The aim is to find, among 11 crystals of space group P-6m2, a crystal whose density comes to 4.6 g/cm³ within 0.3 g/cm³. The density of one candidate at a time is calculated with PBE in CP2K. The following table lists the candidates together with their mean atomic masses, which were available beforehand.

| candidate | mean atomic mass (u) |
|---|---|
| Al4AsPS3 | 34.44 |
| LiCo6P4 | 44.04 |
| Zr4HgGeC2 | 82.77 |
| Hf2WMoN4 | 86.60 |
| Zr4ZnGeC2 | 65.87 |
| ScAl2P3 | 31.97 |
| Zr4CdGeC2 | 71.74 |
| Hf2SO | 101.26 |
| NbAl6Mo | 43.84 |
| NbCo6Mo | 67.81 |
| LaAlO3 | 42.78 |

Since earlier results for crystals of space group P-6m2 show that those with a higher mean atomic mass mostly also have a higher density, the mean atomic mass served as a guide in choosing the next candidate. The search starts with LiCo6P4, whose density comes out at 6.5 g/cm³. Being above the target, this calls for a lower mean atomic mass. The next candidate is therefore ScAl2P3, whose mean atomic mass of 31.97 u leads to 3.1 g/cm³. Drawing a straight line through the two most recent results places the target near a mean atomic mass of 37.29 u. The nearest remaining candidate is Al4AsPS3 (34.44 u), which yields 2.9 g/cm³. Contrary to the rule of thumb, Al4AsPS3 took the value further from the target. The mean atomic mass evidently does not decide the outcome by itself, and the search goes on. To bring the value up, the search turns to NbAl6Mo, which has a higher mean atomic mass of 43.84 u. Its result is 4.6 g/cm³. This crystal is therefore the one the search was looking for, found after four runs.